Matching a required minimum direct gap within crystals that contain sulfur

I ask which of 12 crystals that contain sulfur has a minimum direct gap of 0.8 eV, within 0.1 eV, and calculate the minimum direct gap for one candidate at a time with MS2 in VASP. Before these calculations I relaxed the crystal structures with a different method, r2SCAN. Each candidate's mean atomic mass is given below. These values are known before the search starts.

| candidate | mean atomic mass (u) |
|---|---|
| Mg6Te4SeS (C222) | 64 |
| Li4SiGeS6 (P1) | 27 |
| Cd6Te4SeS (C222) | 108 |
| NbCu3Se2S2 (Cmm2) | 63 |
| Pb2SeS (P4/mmm) | 131 |
| Cu3PS3 (R3c) | 45 |
| Ag6SbPS6 (R3) | 71 |
| MgSO4 (Cmcm) | 20 |
| ZnAlGaS4 (I-4) | 41 |
| Cu4SiGeS6 (P1) | 46 |
| Mg2PbSe2S (Cmc2_1) | 74 |
| K2Bi4S7 (C2/c) | 88 |

Earlier results for crystals that contain sulfur show that those with a higher mean atomic mass mostly have a smaller minimum direct gap, and I use this to guide the choice. For Ag6SbPS6, the first candidate, the result is 1.8 eV. To bring the value down I take Mg2PbSe2S, whose mean atomic mass of 74 u is higher. It yields 2.6 eV. With Mg2PbSe2S the value moved the wrong way, which shows that mean atomic mass is not the only factor. I carry on. To bring the value down I take Cd6Te4SeS, whose mean atomic mass of 108 u is higher. It yields 0.8 eV. The search is complete after three runs, since this is the crystal sought.